From 12 crystals that contain zinc, a crystal with an effective hole mass of 2.05 mₑ, within 0.07 mₑ, is to be found. Candidates are calculated singly with LDA in VASP. The calculations were based on structures previously relaxed with PBEsol. Earlier calculations give the following values of band gap for the candidates.

\begin{tabular}{lr}
\hline
candidate & band gap (eV) \\
\hline
Zn5CdTe5Se (P3m1) & 0.31 \\
Zn3GaBN4 (Cc) & 0.78 \\
Zn3TeO6 (R3) & 1.20 \\
MgZnSe2 (P3m1) & 1.48 \\
Ta2ZnO6 (P4\_2/mnm) & 2.72 \\
Mg2ZnHgTe4 (Cm) & 0.82 \\
Zn3HgSe4 (Cm) & 0.36 \\
ZnSi2GeO7 (C2) & 3.61 \\
Ta2Zn2O7 (Fd-3m) & 1.56 \\
ZnTeH4N2 (P2\_1) & 2.11 \\
ZnBe3Cd2Te3Se3 (P31m) & 1.20 \\
MgZnGeO3 (P3m1) & 0.68 \\
\hline
\end{tabular}

Earlier results for crystals that contain zinc show that those with a larger band gap mostly have a larger effective hole mass. This is used to guide the choice of candidates. MgZnSe2 is calculated first, giving 0.32 mₑ. Since the value is too low, Ta2ZnO6 is calculated next for its larger band gap of 2.72 eV. The result is 1.86 mₑ. The result is too low. ZnSi2GeO7, whose band gap is larger at 3.61 eV, follows and gives 2.02 mₑ. The crystal sought is thus identified after three runs.